At what biaxial strain in the (0001) plane does the density of Al2SbP (R3m) reach 3.44 g/cm³, within 0.01 g/cm³? Calculations with PET-OMat-S in UPET were used to find out. Bear in mind that we can only look at -2, -1, 0, +1 and +2 %, since those are the settings for which runs can be done here.

The search begins at 0 %, which gives 3.39 g/cm³. The value so far is too low. Since stretching a crystal usually lowers its density, the next setting to try is −2 %, which gives 3.49 g/cm³.

A straight-line estimate through the last two runs lands at about −1.0 %. Since −1 % is the nearest available setting, that was run next, giving 3.44 g/cm³. This is within the tolerance of the target, so the search stops here after three runs.